The target is a lattice parameter c of 3.1096 Å for RuO2 (rutile), within 0.0050 Å. I varied the share of Ru replaced by Ir and calculated each setting with MACE-MPA-0 in MACE 0.3.16. The settings available to me are 0, 25, 50, 75 and 100 %, and nothing in between.

The first run, at 50 %, gives 3.1600 Å.

That lies above the target. A second run at 75 % was needed to find the direction. It gives 3.1817 Å.

The last step moved the result away from the target. 25 %, on the opposite side, gives 3.1330 Å.

From the last two runs, a linear estimate gives about 1 %. The closest available choice is 0 %. The result there is 3.1065 Å.

That is within the tolerance, so the search stops here.